Finding the biaxial strain in the (001) plane that gives SrSiO3 (cubic perovskite) a prescribed minimum direct gap

Calculations with r2SCAN in VASP are used to determine the biaxial strain in the (001) plane at which the minimum direct gap of SrSiO3 (cubic perovskite) equals 4.472 eV, within 0.010 eV. Only a limited set of settings is available for the calculations, namely -1.5, -1, -0.5 and 0 %.

At 0 %, the calculation yields 4.399 eV. The first run is made at an extreme setting and yields a value that is too low. The remaining settings all lie on one side of it, so −0.5 % is chosen next. The result is 4.478 eV. This is within the tolerance, and the search is ended.